For La2O3 (P-3m1), we look for the strain along [0001] under uniaxial stress at which the c-axis lattice thermal conductivity at 300 K comes to 5.78 W/(m K), allowing a deviation of 0.09 W/(m K). Each run uses PBEsol in Quantum ESPRESSO. Calculations are available only at the following settings: -3.6, -2.4, -1.2 and 0 %.

We begin at 0 % and obtain 3.95 W/(m K). Since the opening run sat at an end of the available settings and fell short of the target, the search can move in one direction only. The next candidate is -1.2 %, which yields 4.50 W/(m K). A straight line through the last two runs reaches the target at about -4.0 %. The nearest available setting is -3.6 %, which gives 5.83 W/(m K). This is within the tolerance, so the search ends.